The question addressed here is which of 10 crystals that contain aluminium has a formation energy of −0.211 eV/atom, within 0.030 eV/atom. The formation energy is calculated for one candidate at a time with PBE+D4 in CP2K.

Previous calculations have established the volume per atom of each candidate, and these values are summarized in the table.

```
candidate   structure  volume per atom (Å³)
AlGaSbP           R3m                24.247
Al2InSb2As       P3m1                29.001
Al2PN          Pmc2_1                14.624
AlGaSbAs          R3m                26.064
AlGa2In3N6       P31m                13.448
AlGaSbN           R3m                18.045
AlGa7As7P          Cm                22.601
AlGaAg2O4          Pc                13.229
Al4GaSb5         Imm2                29.112
AlGaInAs3        P3m1                24.764
```

Prior results for crystals that contain aluminium suggest that the formation energy is mostly higher where the volume per atom is larger, and the search makes use of this relation.

The initial candidate, AlGa2In3N6, gives a value of −0.362 eV/atom.

Because this value is below the target, the next calculation concerns Al2PN, whose volume per atom is larger, at 14.624 Å³. It returns −0.904 eV/atom.

The result for Al2PN moved away from the target, contrary to the rule of thumb, which shows that the volume per atom does not determine the outcome alone. The search continues nonetheless. Since the value falls short of the target, the search turns to a crystal with a larger volume per atom, namely AlGaSbP (24.247 Å³). The result is −0.224 eV/atom.

The value lies within the tolerance of the target, and the crystal sought has been identified after three runs.